We run the unnamed code with PBEsol at several values of the pressure until the volume per atom of LaYGa2O6 (P4/mmm) lies within 0.020 Å³ of 10.880 Å³. We restrict the calculations to the settings 0, 2, 4 and 6 GPa, since the setup admits no others.

We start at 0 GPa and obtain 11.205 Å³. The current value is too high. Since pressure lowers the volume per atom, the search moves to 2 GPa, which gives 11.096 Å³. A straight line through the last two runs reaches the target at about 6.0 GPa. The nearest available setting is 6 GPa, and it gives 10.891 Å³. The value falls within the tolerance. We stop the search.